We want to find the biaxial strain in the (0001) plane at which the minimum direct gap of LuYO3 (P3m1) reaches 4.04 eV, within 0.01 eV. To answer this, we run calculations with PBE in CP2K 2026.2. We can only run the calculations at -3, -1.5, 0, +1.5 and +3 %.

The search starts at 0 %, where the result is 4.09 eV. Because the result is too high and one run gives no direction, we add a run at +3 %, which yields 4.01 eV. A straight line through the last two runs reaches the target at about +1.9 %. The nearest available setting is +1.5 %, which gives 4.04 eV. This lies within the tolerance of the target, so the search ends after three runs.